## Which biaxial strain in the (0001) plane brings the volume per atom of Zn4TeSe2S (P3m1) to its target value

Using PBE in Quantum ESPRESSO 7.5, we searched for the biaxial strain in the (0001) plane that brings the volume per atom of Zn4TeSe2S (P3m1) to 24.4 Å³, with a tolerance of 0.1 Å³. Our runs are restricted to 0, +0.8, +1.6 and +2.4 %, which means any answer must come from among these points.

Our starting point was 0 %, where the calculation gave 24.1 Å³.

Since stretching a crystal usually gives it more volume, and the value found so far was too low, the search shifted to +0.8 %, where the result was 24.4 Å³. Since this is within the tolerance, the search was complete.